For Al4SbAs2P (R3m), the aim is to find the thickness of a film with (11-20) faces at which the mean nearest-neighbour distance comes to 2.429 Å within 0.001 Å. Calculations with SevenNet-0, carried out in SevenNet, settle the matter. The calculations, however, can be carried out only at the settings 4.1, 6.1, 8.2 and 10.2 Å, and the answer must therefore be sought among these values.

The search opens with a run at 4.1 Å, which gives 2.419 Å. The search began at an end of the available settings, where the result proved too low. With every remaining option on the opposite side, the natural next step was 6.1 Å, and it produced 2.424 Å. This is closer, though not yet close enough, so we continue in the same direction to 8.2 Å, where the result is 2.429 Å. The value is within the tolerance, so the search stops at this point.